I looked for a crystal among 13 crystals that contain cadmium with a volume per atom of 23.8 Å³, give or take 0.8 Å³. Each candidate was calculated in turn with PET-MAD-S 1.6+D3(BJ) in UPET. I had the mean atomic mass for every candidate beforehand. Here it is:

```
candidate    structure  mean atomic mass (u)
ZnCdTe2         Pmn2_1                108.25
Zn3CdBr2Cl6       P3m1                 56.75
MgCdH4O4          C2/m                 20.47
Ba3Cd2As4         C2/m                104.06
CdSe          wurtzite                 95.69
CdCl2         fluorite                 61.10
MgCd4Se4S         Imm2                 82.19
ZnCdSeS           P3m1                 72.21
Zn2CdO3           Imm2                 48.53
MgCd4Te3Se2        R3m                101.47
Cd3Hg2Se2S3        R3m                 99.25
AlCd2AgTe4       I-42m                108.76
MgZn2CdS4           Pm                 49.46
```

For crystals that contain cadmium, earlier results point to a pattern: a higher mean atomic mass usually comes with a larger volume per atom. That is what I went by here.

I started with MgCd4Se4S, which gives 27.1 Å³. Too high. I moved to ZnCdSeS, whose mean atomic mass is lower at 72.21 u, and got 23.5 Å³. This crystal fits the target within the tolerance, and I stopped the search after two runs.